Picking one of the crystals of space group Cc by its formation energy

Task: among 9 crystals of space group Cc, locate one whose formation energy lies within 0.06 eV/atom of -1.37 eV/atom. Each candidate gets its own MACE-MPA-0 calculation in MACE 0.3.16.

Earlier calculations give the volume per atom for each candidate, listed in the table below.

| candidate | volume per atom (Å³) |
|---|---|
| SiSnN2O | 15.4 |
| ScIn2N3 | 15.6 |
| AlGa2P3 | 21.0 |
| ScBiO3 | 14.3 |
| Cu2SnS3 | 20.4 |
| MgZn2O3 | 12.3 |
| Na4SnO3 | 17.3 |
| Na4GeO3 | 16.0 |
| Na4PbO3 | 18.0 |

Within crystals of space group Cc, earlier results show that a larger volume per atom mostly means a higher formation energy. The search relies on this rule for these crystals only.

We start with Cu2SnS3 and get -0.34 eV/atom. Since the value is too high, we try Na4GeO3, which has a smaller volume per atom (16.0 Å³). Result: -1.54 eV/atom. Linear estimate: a volume per atom of about 16.6 Å³. Nearest remaining candidate: Na4SnO3 (17.3 Å³). Result: -1.51 eV/atom. We need a higher value and turn to Na4PbO3, with a larger volume per atom of 18.0 Å³. It returns -1.38 eV/atom. That matches -1.37 eV/atom, and the search ends with this crystal after four runs.